We look for the share of Si replaced by In at which TiTaSi2Ge2 (C2) has a lattice parameter b of 8.503 Å (to within 0.006 Å), using r2SCAN in VASP. Runs can be performed at 0, 8.33, 12.5 and 25 %, but not at any intermediate setting.

A first run at 25 % gives 8.631 Å.

A value that is too high at an end setting leaves only one direction open. Moving that way, we try 12.5 % next and find 8.549 Å.

A straight line through the last two runs reaches the target at about 5.5 %. The nearest available setting, 8.33 %, gives 8.537 Å.

We moved in the right direction but fell short, and try 0 % next. It gives 8.505 Å.

This matches the target of 8.503 Å within the tolerance, so the search ends.